### Exercise: finding a target formation energy among crystals that contain titanium

In this exercise, the formation energy of 12 crystals that contain titanium is calculated one candidate at a time, using PET-OMAD-S in UPET 0.3.1, until one comes within 0.040 eV/atom of -0.415 eV/atom. From previous calculations we already know the volume per atom of each candidate. These values are collected in the following table.

| candidate | volume per atom (Å³) |
|---|---|
| HfTi3N4 (R-3m) | 9.823 |
| TiWN (Cm) | 11.860 |
| Ti3AlC (Pm-3m) | 14.193 |
| ZrTi7N4 (Amm2) | 12.490 |
| TiRh (CsCl type) | 14.431 |
| TiSiGe (Fdd2) | 14.620 |
| TiTaNb2C2 (P3m1) | 13.510 |
| TiTaCu2 (Pmmm) | 14.063 |
| TiAl2 (I4_1/amd) | 15.554 |
| HfTi3Si8 (Amm2) | 14.433 |
| ZrTiPd2Si4 (Pm) | 15.377 |
| ZrTi2Mo2N5 (C2/m) | 10.096 |

Previous work on crystals that contain titanium shows that a larger volume per atom mostly comes with a higher formation energy, which gives us a sensible order in which to try the candidates.

For HfTi3Si8, the first candidate, the calculated formation energy is -0.660 eV/atom.

To bring the value up, we pick a crystal with a larger volume per atom: ZrTiPd2Si4, at 15.377 Å³. This gives -0.586 eV/atom.

The result is below the target, so we move to a crystal with a larger volume per atom. We choose TiAl2 (15.554 Å³), which gives -0.434 eV/atom.

The target of -0.415 eV/atom is met within the tolerance, so this is the crystal we wanted.